We want to find the biaxial strain in the (0001) plane at which GaInTeSe (R3m) has a maximum zone-centre phonon frequency without LO shift of 267 cm⁻¹, give or take 1 cm⁻¹. To get there we run LDA calculations in CP2K. The list of possible settings is short: -3, -2, -1 and 0 %. Nothing outside that list can be run.

First we try 0 %. The result is 253 cm⁻¹. Starting at the edge of the available settings gave a value below what we want. Nothing lies past that edge, so the search can only continue inward, with -1 %. That run gives 257 cm⁻¹.

If we draw a straight line through the last two points, it hits the target near -3.5 %. So we run at -3 %, the closest available setting, and get 267 cm⁻¹. This is close enough to 267 cm⁻¹, and we can stop after three runs.

For reference, the table collects all of those runs in sequence.

| strain (%) | max. phonon at Γ, no LO shift (cm⁻¹) |
|---|---|
| 0 | 253 |
| -1 | 257 |
| -3 | 267 |